We are looking for a crystal with a density of states near the Fermi level of 0.509 states/eV per atom, give or take 0.007 states/eV per atom, among 8 films with (10-10) faces that contain nitrogen. Each candidate is calculated in turn with LDA, using Quantum ESPRESSO 7.5.

From earlier work, the mean nearest-neighbour distance of each candidate is as follows.

<table>
<tr><th>candidate</th><th>crystal structure</th><th>film</th><th>mean nearest-neighbour distance (Å)</th></tr>
<tr><td>TaMoN2(10-10)</td><td>P-3m1</td><td>9.9 Å</td><td>2.1169</td></tr>
<tr><td>Hf3CN2(10-10)</td><td>P-3m1</td><td>11.0 Å</td><td>2.1436</td></tr>
<tr><td>ZrN(10-10)</td><td>NiAs type</td><td>5.5 Å</td><td>2.1756</td></tr>
<tr><td>Hf2CN(10-10)</td><td>R-3m</td><td>4.6 Å</td><td>2.0762</td></tr>
<tr><td>ZrTiN2(10-10)</td><td>R-3m</td><td>5.3 Å</td><td>1.9728</td></tr>
<tr><td>NbN(10-10)</td><td>NiAs type</td><td>10.2 Å</td><td>2.1389</td></tr>
<tr><td>Sc2VN3(10-10)</td><td>P-3m1</td><td>10.5 Å</td><td>2.0306</td></tr>
<tr><td>TiMoN2(10-10)</td><td>P-3m1</td><td>7.3 Å</td><td>2.0548</td></tr>
</table>

Among films with (10-10) faces that contain nitrogen, a larger mean nearest-neighbour distance has mostly gone with a lower density of states near the Fermi level in earlier results. The search uses this as a guide.

The calculation for ZrN(10-10), the first candidate, gives 0.469 states/eV per atom.

The value falls short, so we pick NbN(10-10), with a smaller mean nearest-neighbour distance of 2.1389 Å. Result: 0.505 states/eV per atom.

This crystal is the one sought, and the search ends.